Searching among films with (010) faces for a given ionisation energy

Our search covers 12 films with (010) faces. The target is an ionisation energy of 7.723 eV with a tolerance of 0.090 eV. Each step is one calculation with PBE0@PBE in GPAW. Before these calculations, each structure had been relaxed with PBE. The band gap of each candidate has been calculated before. These results are collected below.

| candidate | crystal structure | film | band gap (eV) |
|---|---|---|---|
| Si2N2O(010) | Cmc2_1 | 5.5 Å | 4.74 |
| AlAgSeS(010) | Cc | 12.5 Å | 3.41 |
| Ga2Se3(010) | – | 12 Å, Se at the surface | 2.85 |
| Ge2SnN4(010) | P2_1/m | 4.8 Å | 1.38 |
| Mg2CdO3(010) | Immm | 6.7 Å | 3.95 |
| SrMgF4(010) | Cmc2_1 | 7.4 Å | 9.21 |
| Ta2O5(010) | Pmmn | 19.7 Å | 3.57 |
| AlGaInP3(010) | Cm | 8.0 Å | 2.83 |
| Al2GaP3(010) | Imm2 | 5.8 Å | 1.88 |
| Ga3SbAsP(010) | Cm | 4.1 Å | 2.85 |
| SiO2(010) | Cc | 13.2 Å | 4.30 |
| Al2Ga2InAs5(010) | Cm | 8.2 Å | 2.47 |

We can make use of earlier results for films with (010) faces. In those, the band gap and the ionisation energy mostly rise together, so a larger band gap points to a higher ionisation energy.

1. The search opens with Ga2Se3(010), whose ionisation energy turns out to be 6.424 eV.
2. Too low. To bring the value up, we move to a larger band gap. The next candidate is Si2N2O(010) with 4.74 eV, and it gives 7.670 eV.

That is close enough to 7.723 eV, and the search ends with this crystal.